This page records a search for the pressure that brings the volume per atom of Zn9Cd (Amm2) to 13.7 Å³ (tolerance 0.1 Å³), using r2SCAN as implemented in VASP 6.6.1. Results can be obtained at 0, 2.5, 5, 7.5 and 10 GPa, but not at intermediate or further settings.

Starting at 7.5 GPa, the calculation returns 13.9 Å³.

So far the value is too high. It is known that pressure lowers the volume per atom. The search therefore continues with 10 GPa, and the result is 13.7 Å³. This result is close enough to the target, within the stated tolerance, and the search ends at this point.